The aim was to find which of 10 crystals that contain cadmium had a minimum direct gap of 1.44 eV, within 0.05 eV. The minimum direct gap was calculated for one candidate at a time with LDA in GPAW. The structures used here came from an earlier relaxation with PBEsol. The table below lists the known mean atomic mass of each candidate.

\begin{tabular}{lr}
\hline
candidate & mean atomic mass (u) \\
\hline
Zn2Cd3Se2S3 (Cm) & 72.21 \\
Cd7HgS8 (Cm) & 77.75 \\
KLiCdTe2 (I-4m2) & 82.73 \\
Ga2CdS4 (I-4) & 54.30 \\
Be3CdSeS3 (P3m1) & 39.32 \\
LiAlCd2Te4 (I-42m) & 96.14 \\
Nb2ZnCdSe7 (C2) & 83.31 \\
CdPb5Te6 (C2/m) & 159.50 \\
Ga2CdO4 (Cc) & 45.12 \\
CsCdAs3O6 (R3) & 51.46 \\
\hline
\end{tabular}

Previous results for crystals that contain cadmium indicated that the minimum direct gap mostly fell as the mean atomic mass rose, those with a higher mean atomic mass having a smaller minimum direct gap. The search followed this. CdPb5Te6 came first and gave a minimum direct gap of 0.83 eV. The value was below the target. A lower mean atomic mass was needed, and LiAlCd2Te4, at 96.14 u, gave 1.43 eV. The crystal sought had been found, after two runs.